### Picking out one of the crystals that contain oxygen by its minimum direct gap

We search 14 crystals that contain oxygen for a minimum direct gap of 2.81 eV, within 0.20 eV, calculating one candidate at a time with G0W0@PBEsol in VASP. r2SCAN supplies the relaxed structures on which these calculations rest.

Our starting point is the mean atomic mass of each candidate, listed below.

```
candidate                  mean atomic mass (u)
LiNbO3 (R3c)                               29.6
CO2 (P3_121)                               14.7
CaZrO3 (cubic perovskite)                  35.9
Ba2ZrTiO6 (Fm-3m)                          51.0
LiTaO3 (R3c)                               47.2
TiSi2O6 (C2)                               22.2
Sc2AlInO6 (R3)                             32.8
MgHfIn2O6 (P-3m1)                          52.8
RbClO3 (R3m)                               33.8
K2TaNbO6 (Fm-3m)                           44.8
ZrSiO4 (Cmmm)                              30.6
ZrTiPb2O6 (P4/mmm)                         64.9
LaNbO4 (P-4m2)                             49.3
CaMgC2O6 (R-3)                             18.4
```

Earlier results on crystals that contain oxygen point to a trend: where the mean atomic mass is higher, the minimum direct gap is mostly smaller. This trend guides the choice.

We start with RbClO3, whose minimum direct gap comes out at 8.67 eV. The value is too high. Next comes ZrTiPb2O6, whose mean atomic mass of 64.9 u is higher, and it gives 2.87 eV. That value matches the target, 2.81 eV, and the search ends after two runs.